## Required biaxial strain in the (001) plane for a given in-plane stress of Al2NiRu (P4/mmm)

This memo records a search for the biaxial strain in the (001) plane at which Al2NiRu (P4/mmm) reaches an in-plane stress of −10.844 GPa, give or take 1.000 GPa. All runs use PBE in Quantum ESPRESSO. I can run the calculation at -3, -1.5, +1.5 and +3 % and at no other setting.

My first setting was +1.5 %, which gives 4.632 GPa. Status: the value is too high. From physics, more stretching needs more tensile stress. I therefore ran −1.5 % next, which returned −4.970 GPa.

From the last two runs, a linear estimate points to about −3.3 %, so I chose −3 % as the nearest available setting. It gives −10.259 GPa. That is within tolerance, so I stopped there.